# A search among crystals of space group Cm for a chosen formation energy

This search aimed to find, among 14 crystals of space group Cm, one whose formation energy came within 0.100 eV/atom of -0.778 eV/atom. Each candidate was calculated in turn with PBEsol using VASP 6.6.1. Values of the volume per atom for all candidates came from earlier calculations and are shown below.

| candidate | volume per atom (Å³) |
|---|---|
| Ga2SbN | 18.558 |
| Al3In3As4P2 | 24.511 |
| Ga3In3Sb2AsP3 | 25.839 |
| ZrSi2GeO8 | 10.498 |
| Ta3NbAs2P2 | 16.281 |
| Zn4Te3O | 24.269 |
| NaLi2TaSe3S | 33.437 |
| Al2B3N5 | 8.765 |
| In4BSb3As2 | 28.186 |
| Al2GaSb2N | 20.969 |
| Ta2Nb4S15 | 22.409 |
| Sc2GaBiO6 | 11.777 |
| Ta2Nb3CN4 | 10.755 |
| ZnCd5Te3Se3 | 30.089 |

In selecting candidates, I relied on the trend found earlier for crystals of space group Cm: those with a larger volume per atom mostly showed a higher formation energy.

Starting with Ta2Nb3CN4, the formation energy was found to be -1.161 eV/atom. The value fell short of the target, and Ta3NbAs2P2, whose volume per atom of 16.281 Å³ was larger, was calculated next. It gave -0.829 eV/atom. With this result the crystal being looked for had been found, after two runs.